Among 9 crystals of two elements, we search for one with a volume per atom of 31.3 Å³, within 0.8 Å³, calculating each candidate in turn with PBE+D4 in CP2K 2026.2.

For each candidate, the table lists the mean atomic mass, which is known beforehand.

```
candidate  structure  mean atomic mass (u)
As2Se3          C2/m                 77.35
InSe        P6_3/mmc                 96.90
SiO2          P3_221                 20.03
Sb2S3           C2/m                 67.94
MgO        rock salt                 20.15
CsH        rock salt                 66.96
Sb2Se3          C2/m                 96.09
KCl        CsCl type                 37.27
Sb2Te3          C2/m                125.26
```

The search draws on a trend in earlier results for crystals of two elements. Those with a higher mean atomic mass mostly show a larger volume per atom.

First up is As2Se3, yielding 23.1 Å³. That is too low, so we pick a crystal with a higher mean atomic mass: Sb2Te3, with 125.26 u. It gives 31.8 Å³. That matches the target of 31.3 Å³, and the search ends after two runs.